We wish to know the thickness of a film with (110) faces at which the surface energy of AlN (rock salt) comes to 3.694 J/m², give or take 0.010 J/m². Calculations with PBEsol, carried out in GPAW 26.7.0, will settle the question. It should be borne in mind that the computations are limited to 4.3, 10, 15.7 and 21.5 Å.

Starting at 21.5 Å, the result is 3.404 J/m². With the first run made at a limit of the range and its value too low, settings on only one side are left for consideration. 15.7 Å is selected next. The result is 3.405 J/m².

Not far enough yet, although the direction is right. A run further on, at 10 Å, returns 3.417 J/m². The last step went the right way but not far enough, so we go further, to 4.3 Å. This gives 3.698 J/m². This lies within the tolerance, so we are finished after four runs.